This section determines the share of In replaced by Al that brings the density of Y2Sc3In3N8 (Pmm2) to 6.162 g/cm³ within 0.080 g/cm³. The calculations use PET-OMat-S in UPET. The calculations cover only the settings 0, 33.3, 66.7 and 100 %.

At 66.7 %, the starting point, the calculation yields 5.188 g/cm³. The value falls short of the target, and one point alone gives no direction. We therefore run at 33.3 % and find 5.711 g/cm³. A linear estimate from the last two runs places the target near 4 %. We run at 0 %, the closest available setting, and obtain 6.179 g/cm³. The value falls within the tolerance, which concludes the search.